**In search of the right strain along [100] under uniaxial stress: the mean nearest-neighbour distance of SiGe2Sn (P-4m2)**

At which strain along [100] under uniaxial stress does the mean nearest-neighbour distance of SiGe2Sn (P-4m2) reach 2.446 Å, within 0.001 Å? Calculations with LDA in VASP 6.6.1 are used to answer this question. Within this study, a crystal can be computed at -3, -2, -1 and 0 % only.

The first run, at 0 %, gives 2.462 Å. It is well established that stretching a crystal usually moves its atoms apart. As the current result was too high, the setting -1 % was the sensible next choice, and it returned 2.456 Å. On a linear estimate from the last two runs, the target lies near -2.7 %. The nearest setting on offer is -3 %, with a result of 2.446 Å. With this result inside the tolerance, the search is complete after three runs.